How to set the strain along [0001] under uniaxial stress so that Al2O3 (R3m) reaches a chosen uniaxial stress

We want the strain along [0001] under uniaxial stress at which Al2O3 (R3m) has a uniaxial stress of -4.40 GPa, give or take 0.90 GPa. The runs below use PBE+D4 in CP2K 2026.2. For this one, runs can be done at -2.4, -1.2, +1.2 and +2.4 % and nowhere in between.

I started at -2.4 %, which gives -9.09 GPa. The value so far is too low. Since more stretching needs more tensile stress, the next setting to try is +1.2 %, and that gives 4.31 GPa. The linear estimate through the last two runs is about -1.1 %. Running the nearest setting, -1.2 %, gives -4.48 GPa. That is within the tolerance, so the search stops here.